Which of 12 crystals that contain lanthanum has a band gap of 2.228 eV, within 0.200 eV? To answer this, candidates are calculated one after another using HSE06 in VASP. Prior to these calculations, all structures had been relaxed using PBE. For each candidate, the mean atomic mass is available in advance, as follows.

| candidate | mean atomic mass (u) |
|---|---|
| LaMg2TaO6 (C2/m) | 46.45 |
| La4TeS3O4 (Cm) | 70.28 |
| La2TeO2 (I4/mmm) | 87.48 |
| LaIn2BO6 (R32) | 47.54 |
| LaYSc2O6 (P-3m1) | 41.37 |
| La2Hf2O7 (Fd-3m) | 67.89 |
| LaFe2BiO6 (R3) | 55.56 |
| LaYSc2O6 (Pm) | 41.37 |
| LaCuTeO (P4/nmm) | 86.51 |
| Cs2LaYZn2Te6 (C2/m) | 115.83 |
| LaAgSeO (P3m1) | 85.44 |
| LaAgTeO (P3m1) | 97.59 |

Previous results show a tendency, within crystals that contain lanthanum, for a higher mean atomic mass to go with a smaller band gap. This informs the order in which candidates are examined.

La2Hf2O7 is taken first, and its band gap is 5.932 eV.

With the value above the target, a candidate with a higher mean atomic mass is needed, and Cs2LaYZn2Te6 (115.83 u) gives 2.288 eV.

With this the search is complete after two runs: this is the crystal required.